Calculations with PBEsol in VASP 6.6.1 are used to find which of 14 crystals of space group Pm-3m has an effective electron mass of 0.29 mₑ, within 0.01 mₑ. They are made for one candidate at a time.

We begin from the band gap of the candidates, available from earlier calculations and listed below.

| candidate | band gap (eV) |
|---|---|
| Ba3MgO4 | 0.51 |
| BaCd3F8 | 3.27 |
| Ca3ZnO4 | 1.12 |
| NaLi3I4 | 4.04 |
| CsK3F4 | 5.01 |
| Sn3PbF8 | 3.16 |
| Na8Se3O | 1.59 |
| Na8S3O | 2.04 |
| Li8TeO3 | 1.64 |
| Sr3AsCl3 | 1.48 |
| KLi3Br4 | 4.11 |
| Ba3CdF8 | 4.60 |
| Cs3KH4 | 1.34 |
| LiAg3Cl4 | 0.91 |

For crystals of space group Pm-3m, previous results indicate that the band gap and the effective electron mass tend to rise together, those with a larger band gap mostly having a larger effective electron mass. We use this to pick candidates.

First we calculate Sn3PbF8, which gives 0.67 mₑ. Since the value is too high, the next candidate is LiAg3Cl4, with a smaller band gap of 0.91 eV. Its result is 0.27 mₑ. Joining the last two results by a straight line, we expect the target at a band gap of about 1.02 eV. Among those left, Ca3ZnO4 (1.12 eV) is nearest and gives 0.20 mₑ. With Ca3ZnO4 the value moved the wrong way. The band gap guides the search, but it does not decide everything, and we carry on. To bring the value up, we move to a larger band gap and take Na8S3O, at 2.04 eV. The calculation gives 0.29 mₑ. The calculation for Na8S3O gives 0.29 mₑ, which meets the target. In all, four runs were needed.